Calculations with PBEsol in VASP are carried out at several values of the share of Ti replaced by Nb until the density of states near the Fermi level of Ti3Co4Ag (C2/m) lies within 0.001 states/eV per atom of 0.875 states/eV per atom. Runs can be performed only at 0, 33.3, 66.7, 83.3 and 100 %.

The first calculation, at 0 %, yields 0.796 states/eV per atom. The search began at the end of the range. That first value was too low. So the remaining settings all lie on one side. Next comes 66.7 %, which gives 0.875 states/eV per atom. The target of 0.875 states/eV per atom is met at 66.7 %, with 0.875 states/eV per atom, after two runs.